## Finding the share of Ga replaced by Al that gives Ga2Au (antifluorite) the wanted volume per atom

For Ga2Au (antifluorite), which share of Ga replaced by Al gives a volume per atom of 19.856 Å³ within 0.090 Å³? Calculations with SevenNet-l3i5 in SevenNet answer this. Runs are possible at 0, 25, 62.5, 87.5 and 100 % only.

The first run is at 0 %. It gives 20.023 Å³. Too high on the first run, which used an end setting. The remaining settings all lie on one side. Next: 25 %. Result: 19.594 Å³. The target 19.856 Å³ sits between the results for 0 % and 25 %. These settings are neighbours, and no setting lies between them. Neither result is within the tolerance. Best result: 20.023 Å³, from 0 %. Estimated crossing point on a straight line: about 10 %.